Calculations with r2SCAN in VASP were used to determine the biaxial strain in its plane at which the electron affinity of As2Te3 (single layer) reaches 4.53 eV, within 0.03 eV. No settings other than 0, +1.2, +2.4 and +4.8 % were considered in the calculations.

The value obtained in the first run, at 0 %, is 4.21 eV. The extreme setting used first gave too low a value. Consequently, only the settings on one side were left to be tried, and the run with +1.2 % followed, yielding 4.37 eV. A linear estimate through the last two results gives about +2.4 %. The closest available setting, +2.4 %, is used next and yields 4.52 eV. This value lies within the tolerance, so the search was concluded after three runs.